This search finds the biaxial strain in the (100) plane that gives ZrHfO4 (P-4m2) a density of 8.35 g/cm³, within 0.03 g/cm³. Each run is an LAK calculation in VASP 6.6.1. Calculations are available only at -3, -1.5, 0, +1.5 and +3 %.

At 0 %, the first run yields 8.06 g/cm³.

The current value is too low, and stretching a crystal usually lowers its density. This points to −1.5 % as the next setting. It gives 8.21 g/cm³.

A straight line through the two latest results meets the target near −2.9 %, so the next run uses −3 % and gives 8.36 g/cm³.

This is within the tolerance, so the search ends.